### Tuning the density of CsAuBr3 (I4/mmm) through the biaxial strain in the (001) plane

We search for the biaxial strain in the (001) plane that gives CsAuBr3 (I4/mmm) a density of 5.50 g/cm³ within 0.02 g/cm³. The density is calculated with revTPSS in VASP. Only the settings -2.4, -1.6, -0.8 and 0 % are available for calculation.

Run 1 is at -2.4 % and gives 5.63 g/cm³. The search has so far given a value that is too high. We used the fact that stretching a crystal usually lowers its density to choose the next setting. That setting is -0.8 %. The result is 5.47 g/cm³. The target lies between the results at -2.4 % and -0.8 %. The next run is at -1.6 %, between the two, and gives 5.55 g/cm³. The results for -1.6 % and -0.8 % lie on either side of the target of 5.50 g/cm³. These two settings are neighbours in the available set. Both results miss the tolerance. The nearer one belongs to -0.8 % and equals 5.47 g/cm³. The target would be reached at about -1.10 % on a straight line between them.